## Determination of the pressure at which SrF2 (fluorite) attains a prescribed band gap

This problem asks for the pressure that brings the band gap of SrF2 (fluorite) to 7.09 eV, within 0.03 eV. Each run is an LDA calculation in GPAW. Calculations can be carried out only at the following settings: 0, 3, 6 and 12 GPa.

At 0 GPa, the first calculation yields 6.92 eV. The first run, at the extreme setting, gave a value that was too low, which leaves only one direction open. The run at 6 GPa comes next and yields 7.27 eV. The straight line through the two most recent results meets the target at roughly 2.9 GPa. At 3 GPa, the nearest setting available, the result is 7.10 eV. This meets the target: at 3 GPa, the result is 7.10 eV, after three runs in total.

The following table records each of the runs described above, in the order in which they were made.

| pressure (GPa) | band gap (eV) |
|---|---|
| 0 | 6.92 |
| 6 | 7.27 |
| 3 | 7.10 |